## Picking a candidate from crystals that contain tantalum with a given Young's modulus

We have 14 crystals that contain tantalum and want the one whose Young's modulus is 340.8 GPa, give or take 10.0 GPa. Each candidate is calculated separately with PET-OMat-S in UPET.

From earlier calculations we already know the formation energy of each candidate:

| candidate | structure | formation energy (eV/atom) |
|---|---|---|
| TaCuRhRu | P4mm | −0.277 |
| TaNbSb2 | Imm2 | −0.030 |
| Ta2VC3 | C2/c | −0.559 |
| TaCoSi2 | Pmmm | −0.219 |
| TaCr2WN2 | P4mm | −0.474 |
| TiTaSi3Ge | C222 | −0.453 |
| Ta2VC3 | P-3m1 | −0.565 |
| ZrTa | CsCl type | 0.199 |
| Ta3AlNi8 | R3m | −0.284 |
| TaCo2Rh | P4/mmm | −0.344 |
| TaW6Mo | R-3m | −0.055 |
| Ti3Ta3SiGe2 | P-62m | −0.545 |
| Ti2TaNiSi4 | Pm | −0.487 |
| TiTaSi | P-62m | −0.631 |

Looking at earlier results for crystals that contain tantalum, the ones with a higher formation energy mostly show a lower Young's modulus, so the formation energy serves as a guide in the choice.

The calculation for TaCr2WN2, the first candidate, gives 379.5 GPa. Too high. A higher formation energy should help, so TaCo2Rh is next, with a formation energy of −0.344 eV/atom, and it gives 339.4 GPa. So this crystal is the one, found after two runs.